We look for the share of N replaced by C at which ZrN (rock salt) has a density of 6.701 g/cm³, within 0.030 g/cm³, using PET-OMat-S in UPET. The set of possible settings is limited to 0, 25, 50, 75 and 100 %.

At 50 %, the first result is 6.878 g/cm³. The value is above the target. Since one run gives no direction, we try 0 % next, which gives 7.200 g/cm³. A linear estimate from the last two runs puts the target near 77 %. We run at 75 %, the closest setting available, and get 6.718 g/cm³. This result is close enough to 6.701 g/cm³, so we stop here.

For reference, here are all the runs in the order they were carried out.

| share replaced (%) | density (g/cm³) |
|---|---|
| 50 | 6.878 |
| 0 | 7.200 |
| 75 | 6.718 |